Calculations with PBE+D3(BJ) in VASP are used to find the biaxial strain in the (0001) plane at which the band gap of MoSeS (P-6m2) comes to 0.38 eV, within 0.02 eV. The choice of setting is confined to -0.8, 0, +0.8 and +1.6 %, as runs cannot be performed anywhere else.

A first run was made at 0 %, giving 0.68 eV. As the value is too high and the direction could not yet be judged, a second run was carried out at +0.8 %. A value of 0.52 eV was obtained. A straight line through the last two runs reaches the target at about +1.50 %. The nearest available setting, +1.6 %, was run next and gave 0.37 eV. The tolerance is met, so the search is ended here.